Which of 12 crystals that contain carbon has a mean nearest-neighbour distance of 2.129 Å, within 0.010 Å? We calculate the mean nearest-neighbour distance for one candidate at a time. Each run uses PET-OMAD-S in UPET. We already have the mean atomic mass of each candidate. The table shows these values.

<table>
<tr><th>candidate</th><th>structure</th><th>mean atomic mass (u)</th></tr>
<tr><td>ZrVWC2</td><td>R3m</td><td>70.0</td></tr>
<tr><td>Si3C</td><td>P2/m</td><td>24.1</td></tr>
<tr><td>TiNbC</td><td>R3m</td><td>50.9</td></tr>
<tr><td>Hf3C2N</td><td>Immm</td><td>95.6</td></tr>
<tr><td>TaNb3C2N2</td><td>Pmm2</td><td>64.0</td></tr>
<tr><td>ZrNb2CN2</td><td>P3m1</td><td>52.8</td></tr>
<tr><td>Sc3InC</td><td>Pm-3m</td><td>52.3</td></tr>
<tr><td>CsBC7</td><td>Amm2</td><td>25.3</td></tr>
<tr><td>TiTaCN</td><td>R3m</td><td>63.7</td></tr>
<tr><td>Ta4Ge3C</td><td>P-43m</td><td>119.2</td></tr>
<tr><td>NbWSi2C4</td><td>P3m1</td><td>47.6</td></tr>
<tr><td>Zr2Nb3CN4</td><td>Immm</td><td>52.9</td></tr>
</table>

The choice is guided by earlier results for crystals that contain carbon. In those, the mean atomic mass and the mean nearest-neighbour distance mostly increase together. A higher mean atomic mass therefore points to a larger mean nearest-neighbour distance.

The first candidate is ZrNb2CN2. Its mean nearest-neighbour distance comes out as 2.208 Å.

The result is above the target. The next candidate should have a lower mean atomic mass. We take TiNbC, whose mean atomic mass is 50.9 u. It gives 2.119 Å.

The tolerance is met. We have found the crystal we were looking for.